Adjusting the biaxial strain in the (001) plane to obtain a given minimum direct gap in YNiBi (half-Heusler)

This section describes how I searched for the biaxial strain in the (001) plane at which the minimum direct gap of YNiBi (half-Heusler) equals 1.148 eV within 0.020 eV, with calculations at the HSEsol level in VASP. The structures used here are those obtained from an earlier relaxation with r2SCAN. Only -1, 0, +1 and +2 % can be used as settings.

Starting at -1 %, I obtain 1.256 eV. First run: an extreme setting, and the value is too high. There is nothing further out in that direction, so the search moves the other way. 0 % gives 1.154 eV. That is close enough to the target of 1.148 eV, and no further runs were needed.